This entry searches for the biaxial strain in the (110) plane at which MgO (rock salt) has a band gap of 4.241 eV, within 0.030 eV. All runs use PBE in Quantum ESPRESSO. Runs are available only at -0.8, 0, +0.8 and +1.6 %.

Starting at 0 % gives 4.488 eV. That is too high. One run does not show which way to go. A second run is made at -0.8 %. It gives 4.561 eV. The last step went the wrong way. The next run is at +0.8 %, on the other side. It gives 4.330 eV. A straight line through the two latest runs meets the target at about +1.42 %. At +1.6 %, the nearest setting, the run gives 4.171 eV. Neither +0.8 % nor +1.6 % gives a result within the tolerance, though 4.241 eV lies between the two. The best available is +1.6 %, which gives 4.171 eV. Interpolating linearly gives about +1.25 % for the target.